The aim was to find which of 15 crystals that contain cobalt has a density of 14.4 g/cm³, within 0.3 g/cm³. Candidates were calculated one after another using EAM in LAMMPS 22 Jul 2025.

The candidates and their known mean atomic mass are listed below.

| candidate | mean atomic mass (u) |
|---|---|
| FeCoPd2 (P2/m) | 81.90 |
| Co3Ni3Pd4 (Cm) | 77.86 |
| Co2NiPd (P2_1/m) | 70.74 |
| CoCu3Pt2 (P3m1) | 106.62 |
| CoMo (R-3m) | 77.44 |
| Co6NiPd (Pmn2_1) | 64.84 |
| CoNiPt2 (I-4m2) | 126.95 |
| Ti2TaCo8W (R3m) | 77.67 |
| Co2Cu (P2/m) | 60.47 |
| Fe2Co2Ni2PdPt (Pmmm) | 81.06 |
| FeCoPt (Imm2) | 103.29 |
| CoPt (WC type) | 127.01 |
| Fe2Co2Ni (R3m) | 57.65 |
| Zr2FeCo3 (R-3m) | 69.18 |
| Ti4CoNiCu2 (P2_1/m) | 54.52 |

The search is guided by a trend seen in earlier results for crystals that contain cobalt. In these, a higher mean atomic mass is mostly accompanied by a higher density. We started with Zr2FeCo3, which gave 8.3 g/cm³. To raise the result, the next candidate needed a higher mean atomic mass. CoCu3Pt2, with 106.62 u, gave 14.2 g/cm³. It is therefore the crystal that was looked for. The search required two runs.